**Selecting crystals that contain oxygen by density**

The task is to identify which of 10 crystals that contain oxygen has a density within 0.20 g/cm³ of 13.80 g/cm³, calculating the density with PBEsol in VASP for one candidate at a time.

The mean atomic mass of each candidate, known beforehand, is listed here.

| candidate | mean atomic mass (u) |
|---|---|
| Al2SiSnO6 (R3) | 29.7 |
| HfSiGe2O8 (Cmm2) | 40.0 |
| TiTa2NbO8 (Immm) | 52.6 |
| W3MoO12 (Amm2) | 52.5 |
| TaSnPb2O6 (P4/mmm) | 81.0 |
| Na3LiTa4O12 (R32) | 49.6 |
| ScInSiSnO7 (P1) | 38.1 |
| BaSrHfTiO6 (P4mm) | 54.7 |
| Na2PClO8 (P3) | 20.0 |
| Hf3O (P312) | 137.9 |

For crystals that contain oxygen, earlier results indicate that the density is mostly higher where the mean atomic mass is higher. The choice of candidates follows this trend. The first candidate is TiTa2NbO8, with a density of 7.65 g/cm³. To bring the value up, TaSnPb2O6 is chosen for its higher mean atomic mass of 81.0 u. It yields 9.87 g/cm³. From a straight line through the last two points, the target lies at a mean atomic mass of about 131.3 u, so Hf3O, the nearest remaining candidate at 137.9 u, is next and gives 13.73 g/cm³. This crystal meets the target of 13.80 g/cm³, and the search stops here.